# Finding the biaxial strain in the (001) plane that gives TiO2 (I4_1/amd) a chosen volume per atom

We want the biaxial strain in the (001) plane at which TiO2 (I4_1/amd) has a volume per atom of 11.126 Å³, give or take 0.010 Å³, and find it with LDA in VASP 6.6.1. Only the settings -1, 0, +1 and +2 % are available for runs.

A first calculation at 0 % yields 11.108 Å³. The value so far is too low. Since stretching a crystal usually gives it more volume, the next run moves to +1 %, which gives 11.158 Å³. None of the available settings is within the tolerance. The target, 11.126 Å³, falls between the results for 0 % and +1 %, and these two are neighbours. Of the two, 0 % is closer, with 11.108 Å³. Drawing a straight line between the two results gives about +0.4 % for the target.